Finding the strain along [11-20] under uniaxial stress that gives TlBiS2 (R-3m) a wanted mean nearest-neighbour distance

Our aim is to tune the strain along [11-20] under uniaxial stress until the mean nearest-neighbour distance of TlBiS2 (R-3m) equals 2.952 Å within 0.001 Å, with every step computed using PET-OMat-S in UPET. For this question we are restricted to runs at -3.6, -2.4, -1.2 and 0 %.

A first calculation at -1.2 % returns 2.946 Å.

The result up to this point is too low. It is known that stretching a crystal usually moves its atoms apart, so the setting has to be shifted accordingly, and with 0 % the calculation gives 2.952 Å.

With this result inside the tolerance, the search stops, having taken two runs in total.